Screening crystals of space group Fmm2 that contain sulfur for a wanted band gap

The question is which of 8 crystals of space group Fmm2 that contain sulfur has a band gap of 1.57 eV, within 0.06 eV. The band gap is calculated for one candidate at a time with PBE in Quantum ESPRESSO 7.5. Here is the mean nearest-neighbour distance for each candidate, taken from earlier calculations:

| candidate | mean nearest-neighbour distance (Å) |
|---|---|
| K2Sr8Si3S5 | 2.861 |
| K3PSe2S2 | 2.521 |
| Zn3CdSe2S2 | 2.425 |
| Rb2Sr8Si3S5 | 2.861 |
| Na3PSe2S2 | 2.412 |
| MgZnCd2Se2S2 | 2.474 |
| ZnCd3Se2S2 | 2.484 |
| Cs2Sr8Si3S5 | 2.869 |

In crystals of space group Fmm2 that contain sulfur, the mean nearest-neighbour distance and band gap have tended to move in opposite directions in earlier results: a larger mean nearest-neighbour distance mostly means a smaller band gap. That guides the search.

I started with Cs2Sr8Si3S5, whose band gap comes out as 0.00 eV. This is too low. Going to a smaller mean nearest-neighbour distance leads to ZnCd3Se2S2, at 2.484 Å, which gives 0.79 eV. The value is below the target. A crystal with a smaller mean nearest-neighbour distance is needed, so I took Zn3CdSe2S2 (mean nearest-neighbour distance of 2.425 Å), and it gives 1.16 eV. Since the result is too low, I moved to a crystal with a smaller mean nearest-neighbour distance, namely Na3PSe2S2 (2.412 Å), which gives 1.60 eV. That does it: Na3PSe2S2 gives 1.60 eV, close enough to 1.57 eV. The search took four runs.